Using MACE-MPA-0 in MACE, we look for the share of Ge replaced by Si at which the Young's modulus of PdPtGe2 (Pmc2_1) equals 151.18 GPa to within 2.00 GPa. Keep in mind that calculations are available only at 25, 50, 75 and 100 %, so the answer has to be one of these settings.

The calculation at 100 % comes out at 167.16 GPa. Result of the first run, at an extreme setting: too high. Settings on one side are therefore excluded, and 50 % is run next. It gives 134.30 GPa. A straight line through the last two runs reaches the target at about 76 %. The nearest available setting is 75 %, which gives 152.47 GPa. The target is met within the tolerance, and the search is complete.